**Search over strain along [1-100] under uniaxial stress for a wanted density of Ti5NbC3N3 (P3m1)**

At which strain along [1-100] under uniaxial stress would the density of Ti5NbC3N3 (P3m1) come to 5.666 g/cm³, within 0.005 g/cm³? This was determined by PBE calculations in Quantum ESPRESSO. The set of settings at which runs could be made was restricted to -3, -2, -1 and 0 %.

The search began at 0 %, which gave 5.634 g/cm³.

Because stretching a crystal usually lowers its density, a result that was too low indicated which side to search next. The workflow ran -1 % and obtained 5.666 g/cm³. This was within the tolerance of the target, and the search ended after two runs.